**Screening sheets that contain bromine by band gap**

We search among 8 sheets that contain bromine for one with a band gap of 1.007 eV within 0.100 eV, computing one candidate after the other with vdW-DF-cx in SIESTA.

For each candidate, the table gives the mean nearest-neighbour distance known from earlier calculations.

```
candidate,form,mean nearest-neighbour distance (Å)
CdPb2Br6,single layer,2.862
FeNiBr4,single layer,2.558
CoNiBr4,single layer,2.541
CoSBr,2 layers,2.287
YCBr,2 layers,2.185
CdBr2,single layer,2.790
NiSnBr4,single layer,2.649
PbBr2,single layer,3.052
```

We let earlier results guide the choice: for sheets that contain bromine, the band gap is mostly larger where the mean nearest-neighbour distance is larger.

1. We start with CoNiBr4, which gives 0.000 eV.
2. The result falls short of the target. Next comes NiSnBr4, whose mean nearest-neighbour distance is larger at 2.649 Å, and it yields 0.420 eV.
3. Fitting a straight line to the last two results places the target at a mean nearest-neighbour distance of about 2.800 Å. CdBr2, at 2.790 Å, is the closest of those left, and its result is 3.566 eV.

We now compare the remaining candidates with the range that the search rule and the results define: a mean nearest-neighbour distance between 2.649 Å and 2.790 Å. None of them lies inside it, and the search closes here. The nearest value so far is 0.420 eV, for NiSnBr4.